**Transverse speed of sound of crystals of space group R-3m: selection of a candidate**

This section searches 12 crystals of space group R-3m for a transverse speed of sound of 4.05 km/s, with a tolerance of 0.10 km/s. The transverse speed of sound of each candidate is computed in turn with SevenNet 0.13.0 at the SevenNet-l3i5 level.

For all candidates the mean atomic mass is known in advance. The values are:

```
candidate   mean atomic mass (u)
Ta5Al2C3                   99.47
Zr4HfO10                   46.89
Mn2HgIr4Ge                144.00
MgGa3Ni4                   58.53
Ba2CuO2F                   64.87
LiAlO2                     16.48
La2HC                      72.71
SrPbF4                     61.80
TlCu3O2                    71.17
Hf4TiN5                    83.19
Cs2LiLuCl6                 66.04
NbCrN2                     43.23
```

For crystals of space group R-3m, earlier results indicate that the transverse speed of sound is mostly lower when the mean atomic mass is higher. This rule guided the next choice. The first calculation is for Ba2CuO2F and gives 1.55 km/s. The value is under the target. Next is LiAlO2, whose mean atomic mass is lower, at 16.48 u. The result is 5.25 km/s. A straight line through the last two results puts the target at a mean atomic mass of about 32.17 u. Of the crystals left, NbCrN2 comes nearest, at 43.23 u, and gives 2.53 km/s. Based on the results and the rule used to guide the search, the crystal sought should have a mean atomic mass between 16.48 u and 43.23 u. None of the remaining candidates falls within these limits, so the search was stopped. The nearest value came from LiAlO2 (5.25 km/s).